Finding the pressure that gives In2SbAs (P-4m2) the lattice parameter c we want

At which pressure does In2SbAs (P-4m2) reach a lattice parameter c of 6.1763 Å, within 0.0100 Å? I worked this out with PBE calculations in Quantum ESPRESSO 7.5. Runs are possible at 0, 2, 4 and 6 GPa and at no setting in between.

At 0 GPa, the first result was 6.4035 Å. With the current value too high, and given that pressure usually shortens the lattice parameters, the sensible next step was 4 GPa. It produced 6.2369 Å. The last two runs, joined by a straight line, point to roughly 5.5 GPa. I used 6 GPa, the closest available, and it gave 6.1727 Å. This lands close enough to the target of 6.1763 Å, and the search ended after three runs.